Which biaxial strain in the (001) plane gives Si3GeO8 (Cmmm) the effective hole mass I wanted

Here the goal is an effective hole mass of 1.337 mₑ for Si3GeO8 (Cmmm), to within 0.005 mₑ, by adjusting the biaxial strain in the (001) plane. I did the calculations with PBEsol in Quantum ESPRESSO. Keep in mind that I can only compute at 0, +0.8, +1.6 and +2.4 %.

I started at 0 % and got 1.243 mₑ.
A run at one limit of the range gave a value that is too low. The search can only move inward from there. Next comes +0.8 %, with a result of 1.274 mₑ.
Linearly, the last two runs point to about +2.43 %. I used +2.4 %, the nearest available setting, which comes out at 1.339 mₑ.
That is within the tolerance, so I stopped there.